# How the biaxial strain in the (001) plane can bring ZnSnAs2 (I-42d) to a wanted volume per atom

In this section I look for the biaxial strain in the (001) plane that brings the volume per atom of ZnSnAs2 (I-42d) to 25.45 Å³, within 0.03 Å³, with calculations done in VASP at the HSE12s level. Only the settings -1, -0.5, 0, +0.5 and +1 % were available for the runs.

Starting at 0 %, the calculation returns 25.34 Å³. It is known that stretching a crystal usually gives it more volume. As the current value was too low, this pointed towards +0.5 %, and that run returned 25.46 Å³. That is within the tolerance, so this run concluded the search.